The aim was to find the share of Ti replaced by Hf at which TiH2 (I4/mmm) has a volume per atom of 7.4 Å³, to within 0.1 Å³, using PBEsol calculations in Quantum ESPRESSO. The available runs are restricted to 0, 25, 50, 75 and 100 %, and intermediate settings were not computed.

Starting at 50 %, we obtain 7.7 Å³.

Since the value is too high and one run cannot tell which way to go, we checked 0 % as well and found 7.0 Å³.

By a linear estimate from the last two results the target lies near 29 %, so the next run was at 25 %, the closest available, giving 7.4 Å³.

That is close enough to the target, 7.4 Å³, and the search stops here after three runs.

Taken together, the runs described above are shown in the table below in the sequence in which they were done.

```
share replaced (%)  volume per atom (Å³)
50                                   7.7
0                                    7.0
25                                   7.4
```